Using VASP with PBEsol, we search for the biaxial strain in the (0001) plane that gives VN (NiAs type) a Fermi velocity of 3.38 ×10⁵ m/s, accepting any result within 0.03 ×10⁵ m/s of this value. Only the settings -3, -2, -1 and 0 % are admissible in the runs, which means that the search proceeds over these values alone.

Starting at 0 %, we obtain 2.74 ×10⁵ m/s. The extreme setting used in the first run produced a value that was too low, which leaves only one side of the range open. The run with -1 % follows and gives 2.88 ×10⁵ m/s. The change moved the value toward the target without reaching it. The next run is therefore made further on, at -2 %, and yields 3.08 ×10⁵ m/s. From a straight line through the last two points, the target should lie at about -3.5 %. The closest setting that can be used is -3 %, which yields 3.38 ×10⁵ m/s. With 3.38 ×10⁵ m/s at -3 %, the target of 3.38 ×10⁵ m/s is met, and the search ends after four runs.